This protocol describes a search for the share of Bi replaced by Sb at which the volume per atom of Bi2Te3 (C2/m) equals 33.8 Å³ within 0.1 Å³. All runs use PET-OMat-S+D3(BJ) in UPET. For this question, only the settings 0, 25, 50 and 75 % are open to us in the runs.

We begin with 50 %, which yields 33.0 Å³.

That is too low. With one run we cannot tell which way to go, so a second run is made at 0 %. It gives 33.8 Å³. This lies within the tolerance around the target of 33.8 Å³, so the search ends after two runs.